We run VASP 6.6.1 with PBE on Al3InO6 (R3) and change the share of Al replaced by Ga until the band gap lands on 3.50 eV, within 0.08 eV. The runs are limited to 0, 33.3, 66.7 and 100 %, and nothing in between.

We start at 33.3 % and get 2.95 eV. We're below the target, but with a single run we can't tell which direction helps. So we run at 66.7 % and get 2.36 eV. Fitting a straight line to the last two results, we land at roughly 2 %. The closest setting is 0 %, and there we get 3.50 eV. We are within the tolerance now, so we can stop. In total it takes three runs.